We sought which of 16 crystals of space group Immm has a maximum zone-centre phonon frequency without LO shift of 842.31 cm⁻¹, within 30.00 cm⁻¹, calculating the maximum zone-centre phonon frequency without LO shift one candidate at a time with r2SCAN in the unnamed code. The following table collects the volumes per atom of the candidates, which are known from earlier calculations.

| candidate | volume per atom (Å³) |
|---|---|
| TaCu2 | 13.677 |
| KAg2Cl3 | 24.081 |
| PtRu2 | 14.100 |
| Hf2SiSnO8 | 11.194 |
| Hf3SnO8 | 12.468 |
| Mg2SnS3 | 20.255 |
| Sc3In2N5 | 11.884 |
| Si3GeO8 | 8.162 |
| La5As4P | 29.438 |
| HfTiSi2O8 | 9.625 |
| Mg2SnSe3 | 23.099 |
| Y3In2N5 | 13.918 |
| VCu2 | 11.961 |
| Hf2GeSnO8 | 11.636 |
| Zr2HfTiO8 | 12.168 |
| Zr3SnO8 | 12.697 |

In earlier results for crystals of space group Immm, crystals with a larger volume per atom mostly had a lower maximum zone-centre phonon frequency without LO shift, which guides the selection here. For the first candidate, Zr2HfTiO8, the calculation gives 797.02 cm⁻¹. The value lies below the target, and the next candidate, Hf2SiSnO8, has a smaller volume per atom of 11.194 Å³. It yields 828.68 cm⁻¹. Since this lies within the tolerance, this crystal is the one that was looked for, and two runs were needed in all.